At which biaxial strain in the (001) plane does the minimum direct gap of HfPtS4 (P2/m) reach 0.941 eV, within 0.004 eV? Calculations with PBE+D3(BJ) in the unnamed code answer this. We are restricted to the settings -0.8, 0, +0.8 and +1.6 %, since these are the only ones for which calculations can be run.

At 0 %, the starting point, the result is 0.911 eV. Since the value is too low and a single run gives no direction, a further run follows at +0.8 %. It gives 0.930 eV. By a linear estimate from the two latest runs the target lies at about +1.26 %, so the next run is made at +1.6 %, the nearest setting available. It gives 0.944 eV. This is close enough to the target, and no further run is needed.